This section shows how to search a set of 8 films with (001) faces for an ionisation energy of 6.8 eV, within 0.1 eV. The ionisation energy of each candidate is calculated in turn with PBEsol in GPAW.

The table below lists the band gap of each candidate, as known from earlier calculations.

```
candidate	crystal structure	film	band gap (eV)
RbAg2Br3(001)	–	10 Å, Ag at the surface	1.3
KF(001)	rock salt	21.3 Å	5.4
AgAsO2(001)	C2	12.6 Å	2.2
ZrO2(001)	P2_1/c	5.2 Å	3.9
CdBiS2Cl(001)	Pnma	18.8 Å	0.9
BaSe(001)	rock salt	9.9 Å	1.8
TaInO4(001)	P2/c	10.3 Å	2.8
Ge2Sn(001)	C2/m	10.8 Å, H-capped	0.5
```

Within films with (001) faces, earlier results show that the ionisation energy is mostly higher when the band gap is larger. This observation guides the choice that follows.

A first calculation is made for ZrO2(001). The result is 7.1 eV.

Since the value is too high, the next candidate should have a smaller band gap. We take AgAsO2(001) (2.2 eV) and find 5.2 eV.

Because this is too low, the next run is for TaInO4(001), a crystal with a larger band gap (2.8 eV). It yields 6.8 eV.

The result for TaInO4(001), 6.8 eV, is close enough to the target of 6.8 eV. In total, three runs were needed.